## Searching crystals of space group I-4m2 for a target estimated Vickers hardness

We sought to identify which of 9 crystals of space group I-4m2 has an estimated Vickers hardness of 3.74 GPa, to within 0.10 GPa, by calculating the estimated Vickers hardness of one candidate at a time with PBEsol in VASP 6.6.1. The bulk modulus of each candidate, as obtained in earlier calculations, appears in the table below.

| candidate | bulk modulus (GPa) |
|---|---|
| Ga2InB2As5 | 84.6 |
| AlGa2SbP2 | 72.2 |
| Ga2InAsP2 | 72.7 |
| GaIn2Sb2As | 49.3 |
| Ga3In2As4P | 65.4 |
| AlGa4As4P | 73.0 |
| Al2InP2N | 97.8 |
| AlGa2N3 | 192.9 |
| Al2Ga2B3As7 | 91.7 |

For crystals of space group I-4m2, previous calculations indicate that those with a higher bulk modulus mostly also have a higher estimated Vickers hardness, and the next candidate was chosen on this basis. Ga2InB2As5 was calculated first, with an estimated Vickers hardness of 7.66 GPa. Since the value was too high, Ga3In2As4P was calculated next, its bulk modulus of 65.4 GPa being lower. The result was 5.48 GPa. A straight line through the last two results places the target at a bulk modulus of about 50.1 GPa. Of the remaining candidates, GaIn2Sb2As (49.3 GPa) comes closest, and it gave 3.80 GPa. As the value lies within the tolerance, this is the crystal sought, found after three runs.